Aim: find the biaxial strain in the (0001) plane at which the strain normal to the plane of WMoN2 (P6_3/mmc) reaches -1.00 %, within 0.09 %. Calculations with PBEsol in Quantum ESPRESSO answer this. Calculations can be done at -1.6, -0.8, +0.8 and +1.6 % and at no other setting.

Start at +0.8 %. The run gives -0.47 %.

The value is too high. We know that a crystal that is stretched in a plane usually gets thinner across it. So we move to +1.6 %. The result is -0.94 %.

The result is close enough to the target. No further run is needed.